Here we search for the biaxial strain in the (0001) plane that gives Al2Se3 (R3) a density of 3.768 g/cm³, with a tolerance of 0.008 g/cm³, by running SevenNet-0 calculations in SevenNet 0.13.0. Runs are available at 0, +0.75, +1.5 and +2.25 % and at no other settings.

A first calculation at 0 % yields 3.786 g/cm³. A value that is too high can be corrected with some basic physics: stretching a crystal usually lowers its density. So we move to +0.75 %. This gives 3.746 g/cm³. This search does not succeed. The neighbouring settings 0 % and +0.75 % give results on either side of the target of 3.768 g/cm³, but both are outside the tolerance. The closer result belongs to 0 %, at 3.786 g/cm³. Joining the two results with a straight line, we would expect the target at about +0.34 %.